### Density of Cu3AsS4 (Pmn2_1) as a function of biaxial strain in the (001) plane

This search varies the biaxial strain in the (001) plane for Cu3AsS4 (Pmn2_1). The target is a density of 4.36 g/cm³, give or take 0.01 g/cm³. The calculations use PET-OMat-S in UPET. Runs are possible only at 0, +0.5, +1 and +1.5 %.

First run: at 0 %, the value is 4.40 g/cm³. The current value is too high. The next setting follows from physics, because stretching a crystal usually lowers its density. We choose +1 %. It yields 4.33 g/cm³.

A straight line through the last two runs reaches the target at about +0.57 %. The nearest available setting is +0.5 %. It gives 4.36 g/cm³. This falls within the tolerance of the target value, 4.36 g/cm³. The search ends after three runs.